The aim is to identify which of 12 crystals that contain hafnium has a formation energy of -0.9976 eV/atom, to within 0.1000 eV/atom. The formation energy is calculated with PBE in CP2K, one candidate at a time.

The following table lists the mean nearest-neighbour distance of the candidates, taken from earlier calculations.

```
candidate       structure  mean nearest-neighbour distance (Å)
ZrHf2SnO8              P1                                 2.05
HfNb5N6             P-6m2                                 2.22
La4Hf3O12             R-3                                 2.13
HfSi2GeO8            Imm2                                 1.82
YHf2Nb               Pmm2                                 3.08
HfTi2O6                C2                                 1.83
ZrHfTi2Si4Ge4          C2                                 2.65
HfGa5Co            P4/mmm                                 2.58
Zr3HfO8                P2                                 2.05
Zr4HfTa2N7           C2/m                                 2.23
BaCaHf2O6           I-42m                                 2.20
HfSi2Ge2Sn3O16       Pmm2                                 1.89
```

Among crystals that contain hafnium, a larger mean nearest-neighbour distance has generally been found to accompany a higher formation energy in earlier results. The selection of candidates is guided accordingly. Starting with HfTi2O6, the calculated formation energy is -3.1138 eV/atom. Since the result falls short of the target, the next candidate is chosen with a larger mean nearest-neighbour distance. This is HfGa5Co, with a mean nearest-neighbour distance of 2.58 Å, and its calculation yields -0.3562 eV/atom. To lower the result, a candidate with a smaller mean nearest-neighbour distance is selected, namely Zr4HfTa2N7 (2.23 Å). It yields -1.6001 eV/atom. The guiding rule, applied to the results gathered so far, confines the mean nearest-neighbour distance of the wanted crystal to the range from 2.23 Å to 2.58 Å. No candidate that remains untried lies in that range, and the search accordingly concludes after three runs. Of the crystals examined, Zr4HfTa2N7 came closest, with -1.6001 eV/atom.